Among 10 crystals of space group I4_1/a, we look for one with a minimum direct gap of 3.63 eV, to within 0.10 eV. Calculations use PBEsol in GPAW, one candidate per run. Earlier calculations give the following values of volume per atom for the candidates:

\begin{tabular}{lr}
\hline
candidate & volume per atom (Å³) \\
\hline
TaBiO4 & 13.17 \\
KBrO4 & 16.61 \\
CaMoS4 & 23.13 \\
SnSiO4 & 9.77 \\
BaMoS4 & 27.35 \\
KIO4 & 17.35 \\
WPbSe4 & 27.83 \\
KClO4 & 15.06 \\
SrWS4 & 25.33 \\
LiAlH4 & 8.45 \\
\hline
\end{tabular}

Among crystals of space group I4_1/a, a larger volume per atom has mostly gone with a smaller minimum direct gap in earlier results, and this guides which candidate we try.

The first candidate is CaMoS4, with a minimum direct gap of 0.43 eV. The result is below the target, which points to a crystal with a smaller volume per atom. For SnSiO4, with a volume per atom of 9.77 Å³, the value obtained is 2.15 eV. That's too low, so next is a crystal with a smaller volume per atom: LiAlH4, at 8.45 Å³. It gives 3.60 eV. The result is close enough to 3.63 eV, so we have found the crystal we were after.